Finding a crystal with a given effective electron mass among crystals that contain magnesium

The task is to find, among 9 crystals that contain magnesium, a crystal with an effective electron mass of 0.305 mₑ. The tolerance is 0.007 mₑ. The calculations use PBE in VASP, one candidate at a time. The table below gives the band gap for each candidate. These values come from earlier calculations.

```
candidate	structure	band gap (eV)
Mg3Te2S	I-4m2	2.030
MgCl2	rutile	4.512
Mg7Te5Se2	R3m	1.808
Mg4Zn3O7	R3m	2.169
Mg2Zn2TeSe3	Cm	1.398
MgZn7O8	R3m	0.783
Mg2SiSn2O8	C2/m	2.236
Mg5CdTe3Se2S	Cm	1.386
Mg3Zn2CdS6	Pm	2.107
```

Within crystals that contain magnesium, crystals with a larger band gap mostly show a larger effective electron mass. This comes from earlier results. It guides which candidate we try.

The first crystal tried is Mg7Te5Se2. The result is 0.209 mₑ. The value is too low. We therefore choose a crystal with a larger band gap. That crystal is Mg2SiSn2O8, with 2.236 eV. It gives 0.321 mₑ. A straight line through the last two results puts the target at a band gap of about 2.175 eV. Among the remaining candidates, Mg4Zn3O7 comes nearest, at 2.169 eV. It gives 0.309 mₑ. The result lies within the tolerance. So this is the crystal sought.